## Finding the shear strain between [010] and [100] at which Ge3SnTeSe3 (Pm) reaches a target band gap

Calculations with rev-vdW-DF2 in Quantum ESPRESSO were used to determine the shear strain between [010] and [100] at which Ge3SnTeSe3 (Pm) attains a band gap of 0.416 eV, within 0.005 eV. Only the settings 0, +1.12, +2.25 and +3.38 % are accessible in the present set of runs.

Starting from 0 %, we obtain 0.525 eV.

+1.12 % was tried next, because the first run, made at the end of the range of settings, gave a value that was too high and left candidates on one side only. It gave 0.505 eV.

That step was correct in direction but too short. At +3.38 %, further on, the result is 0.416 eV.

This lies within the tolerance, and the search for 0.416 eV ended after three runs.